There are 13 crystals of four elements to choose from. We want one whose maximum zone-centre phonon frequency without LO shift is 303 cm⁻¹, to within 20 cm⁻¹. The maximum zone-centre phonon frequency without LO shift is calculated for each candidate in turn, with VASP 6.6.1 at the PBEsol level. Known values of mean atomic mass for the candidates:

| candidate | mean atomic mass (u) |
|---|---|
| Al4Co2NiPt (P4/mmm) | 60 |
| Zr2HfTiN2 (Amm2) | 73 |
| Ba2CaTeO6 (I4/m) | 54 |
| CsGeI2Br (P4/mmm) | 108 |
| Li2YInO4 (I-4m2) | 35 |
| Ba2CaWO6 (I4/m) | 59 |
| NaLiHgTe2 (P-4m2) | 97 |
| HfTiGe2O6 (Amm2) | 47 |
| MgCd3TeSe3 (P3m1) | 91 |
| MgZnCdO3 (Cm) | 42 |
| ZrHf2TiO8 (I-42m) | 52 |
| MgPb2TeSe2 (P-3m1) | 121 |
| Ba2HfTiSe6 (Fm-3m) | 97 |

In earlier results for crystals of four elements, candidates whose mean atomic mass is higher mostly have a maximum zone-centre phonon frequency without LO shift that is lower. We rely on this when choosing.

We start with Zr2HfTiN2. The result is 573 cm⁻¹. Since the value is too high, we look for a higher mean atomic mass. NaLiHgTe2 has 97 u. It gives 272 cm⁻¹. Below target. The next choice is MgCd3TeSe3, with a lower mean atomic mass of 91 u. Its result is 303 cm⁻¹. This crystal matches the target within the tolerance. The search is done.